# Screening crystals of space group P4/mmm by their bulk modulus

Our task is to find a crystal. It should have a bulk modulus of 169 GPa, within 5 GPa. The candidates are 10 crystals of space group P4/mmm, and we calculate them one by one with PBE in the unnamed code.

The next table shows one known value per candidate. It is the mean nearest-neighbour distance, taken from earlier calculations.

| candidate | mean nearest-neighbour distance (Å) |
|---|---|
| HfAl2PbO6 | 2.0008 |
| TiSnPb2O6 | 2.1550 |
| CoAu | 2.7318 |
| Ba2ZrNbO6 | 2.2433 |
| Sr2ZrNbO6 | 2.2098 |
| CoNiSi4 | 2.3219 |
| ZnHgS2 | 2.6561 |
| Sn2TeSe | 3.1192 |
| TaNbN2 | 2.2083 |
| NbRuPb2O6 | 2.1476 |

For crystals of space group P4/mmm, a larger mean nearest-neighbour distance mostly goes with a lower bulk modulus. Earlier results show this. It helps us pick the next candidate.

The search starts at CoAu. There the bulk modulus is 159 GPa.

This result is too low. So we pick a crystal with a smaller mean nearest-neighbour distance. We choose ZnHgS2, whose mean nearest-neighbour distance is 2.6561 Å. It gives 75 GPa.

Here the rule of thumb fails. ZnHgS2 moved us away from the target. The mean nearest-neighbour distance does not explain everything. We continue. Because the last value is too low, TaNbN2 is chosen next for its smaller mean nearest-neighbour distance of 2.2083 Å, yielding 320 GPa.

The target is lower than this. We move to a crystal with a larger mean nearest-neighbour distance. That is CoNiSi4, at 2.3219 Å. The result is 166 GPa.

This crystal fits. The search is over.